An effective hole mass of 1.140 mₑ, to within 0.030 mₑ, is sought among 9 crystals that contain calcium. One candidate at a time is calculated with PBE in CP2K. Values of the band gap are available for all candidates from earlier calculations. They are set out in the following table.

```
candidate   structure  band gap (eV)
CaZnCdS3         P3m1          1.484
Ba3CaBr8        Pm-3m          3.818
CaPb3Se2S2       R-3m          0.734
SrCa2F6         P-3m1          6.827
CaCN2            R-3m          3.567
CaMg3H8          Immm          2.119
Ca2PbCl6        P-3m1          3.960
Ca2NbBiO6        I4/m          2.168
CaZrO3           Pnma          4.029
```

The choice is guided by earlier results for crystals that contain calcium, in which the effective hole mass is mostly larger where the band gap is larger. The search is begun with SrCa2F6, for which 2.626 mₑ is obtained. As the value lies above the target, Ca2NbBiO6 is selected, having a smaller band gap of 2.168 eV. It gives 0.472 mₑ. A straight line through the last two results puts the target at a band gap of about 3.613 eV. Of the candidates left, CaCN2 comes nearest, at 3.567 eV. It gives 0.867 mₑ. A straight line through the last two results puts the target at a band gap of about 4.534 eV. Of the remaining candidates, CaZrO3 comes nearest (4.029 eV) and gives 0.885 mₑ. On the basis of the results obtained and the rule by which the search was guided, the wanted crystal is expected to have a band gap between 4.029 eV and 6.827 eV. No untried candidate falls within this range, and the search is therefore closed without a match. The closest result, 0.885 mₑ, was obtained for CaZrO3.